### Mean nearest-neighbour distance of TiCu (WC type) as a function of biaxial strain in the (0001) plane

This search seeks the biaxial strain in the (0001) plane at which the mean nearest-neighbour distance of TiCu (WC type) equals 2.6045 Å within 0.0030 Å, computed with LDA in Quantum ESPRESSO 7.5. Calculations are available only at -2.4, -1.6, -0.8 and 0 %.

Starting at -0.8 % gives 2.5833 Å. The value is too low. Since stretching a crystal usually moves its atoms apart, the next setting is 0 %, which gives 2.6055 Å. This satisfies the tolerance, and the search is complete after two runs. An exact 2.6045 Å would follow at about -0.036 %, interpolated between runs.